Among 15 crystals of space group P4/mmm, I look for one with a density of 2.5 g/cm³, within 0.5 g/cm³, calculating one candidate at a time with PBEsol+D3(BJ) in GPAW. I start from the known mean atomic mass of the candidates, listed here.

```
candidate,mean atomic mass (u)
Al3Cu,36.1
NiPt,126.9
NbRu,97.0
Al2Cu,39.2
CuAu,130.3
CuCl2,44.8
TaRu,141.0
NbRh,97.9
ZrTiN2,41.8
CuO,39.8
MgSi,26.2
FeSi2,37.3
AlNi,42.8
MgCdS2,50.2
Ta2CN,97.0
```

For crystals of space group P4/mmm, earlier results show the mean atomic mass and the density mostly rising together. I use this to pick the next candidate. I start with NbRh, which gives 10.9 g/cm³. The value is too high. Next is Al3Cu, with a lower mean atomic mass of 36.1 u, and it gives 4.2 g/cm³. That is too high, so I take a crystal with a lower mean atomic mass next: MgSi, whose mean atomic mass is 26.2 u. It gives 2.7 g/cm³. It falls within the tolerance, so this crystal is the one, found after three runs.